To find which of 10 crystals of four elements had a band gap of 0.845 eV (tolerance 0.100 eV), I calculated the band gap candidate by candidate using VASP with HSE06. The geometries came from an earlier relaxation with r2SCAN.

Here is the mean atomic mass for each candidate, which was known beforehand.

| candidate | structure | mean atomic mass (u) |
|---|---|---|
| Ba3Zr2TiO9 | P4/mmm | 52 |
| CdPbAsP | P-4 | 106 |
| Cd2SiGeP4 | I-4 | 56 |
| BaHfAs2O8 | P-3m1 | 49 |
| GaCuHg2S4 | Aem2 | 83 |
| In2NiAgAu | P3m1 | 119 |
| Sn2Sb2Te3S2 | Cm | 103 |
| BaCdPF | P4/nmm | 75 |
| CdPbSeS | R3m | 108 |
| MgZn3Te2Se2 | C2 | 79 |

I relied on a trend seen in earlier results for crystals of four elements: a higher mean atomic mass mostly came with a smaller band gap.

The first candidate was Ba3Zr2TiO9, and its band gap came out as 3.267 eV.

Since the value was too high, I went for MgZn3Te2Se2, with a higher mean atomic mass of 79 u. It came out at 2.412 eV.

Too high, so I moved to a higher mean atomic mass and tried CdPbAsP, whose mean atomic mass is 106 u. The result was 0.000 eV.

From a linear estimate based on the last two results, the target corresponded to a mean atomic mass of roughly 97 u. The closest remaining candidate was Sn2Sb2Te3S2, at 103 u, which gave 0.280 eV.

Since the value was too low, I went for GaCuHg2S4, with a lower mean atomic mass of 83 u. It came out at 0.817 eV.

That matched the target of 0.845 eV within the tolerance, which made this crystal the answer.